One of 15 point defects in crystals that contain aluminium with a maximum gap near the Fermi level of 0.355 eV, within a tolerance of 0.080 eV, is sought. The candidates are calculated in turn with r2SCAN, using the unnamed code. Values of the change in volume per atom are available from earlier calculations for all candidates and are summarised in the following table.

\begin{tabular}{lrrr}
\hline
candidate & crystal structure & defect & change in volume (\%) \\
\hline
AlGa3Sb2P2 & Cm & Te-doped, cell of 32 atoms & 0.5 \\
Al2Ru & Fddd & 6.25\% Si & -0.4 \\
LiAlO2 & P4\_12\_12 & Ga-doped, cell of 32 atoms & 0.9 \\
Sc4AlN5 & I4/m & C-doped, cell of 30 atoms & 0.9 \\
Y2ScAlN4 & R-3m & C-doped, cell of 32 atoms & 0.9 \\
Zn3Al2Se6 & R3 & Bi-doped, cell of 44 atoms & 1.6 \\
Al2In2AsP3 & Pmm2 & Ge-doped, cell of 32 atoms & 0.8 \\
AlHO2 & Pa-3 & P-doped, cell of 32 atoms & 14.0 \\
Al2Ga3InN6 & Cm & S-doped, cell of 36 atoms & 4.2 \\
AlAgO2 & P6\_3/mmc & 5.56\% As & 1.6 \\
Al3GaIn2N6 & P3m1 & P-doped, cell of 36 atoms & 3.8 \\
AlGaInAsP2 & Cm & O-doped, cell of 36 atoms & -1.6 \\
YAlAsP & Pmm2 & 10\% Si & -0.8 \\
Al2InN3 & Cm & C-doped, cell of 36 atoms & 0.8 \\
Al3CuP2Se2 & P-4m2 & S-doped, cell of 32 atoms & -0.4 \\
\hline
\end{tabular}

For point defects in crystals that contain aluminium, a larger change in volume per atom has mostly been found to go with a larger maximum gap near the Fermi level in earlier results, and the choice of the next candidate is guided accordingly.

The first candidate is AlAgO2 with 5.56% As, for which a maximum gap near the Fermi level of 1.013 eV is obtained.

This result is too high, so a crystal with a smaller change in volume per atom is taken next: Al2Ru with 6.25% Si, with a change in volume per atom of −0.4 %. It gives 0.368 eV.

This crystal meets the target of 0.355 eV within the tolerance and is thus the one that was sought. The search required two runs.